**The thickness of a film with (11-20) faces needed for a given work function of TaNbN2 (P-6m2)**

The aim is a work function of 4.14 eV for TaNbN2 (P-6m2), within 0.01 eV, by changing the thickness of a film with (11-20) faces. Each setting was calculated with r2SCAN, using VASP. Keep in mind that we can only run the calculations at 4.4, 5.9, 7.3 and 8.8 Å, so the answer has to be one of those settings.

A first run at 7.3 Å gives 4.37 eV. This is above the target. With only one point it is not clear in which direction to move, so I tried 8.8 Å next, which gives 4.39 eV. That was the wrong direction. On the other side, at 5.9 Å, the value is 4.33 eV. That step went the right way but not far enough, so the next run is at 4.4 Å, further on. It gives 4.14 eV. That is close enough to 4.14 eV, so no further runs were needed.

So you can follow the steps, I have put all the runs in a table in the order they were made.

```
thickness (Å)  work function (eV)
7.3                          4.37
8.8                          4.39
5.9                          4.33
4.4                          4.14
```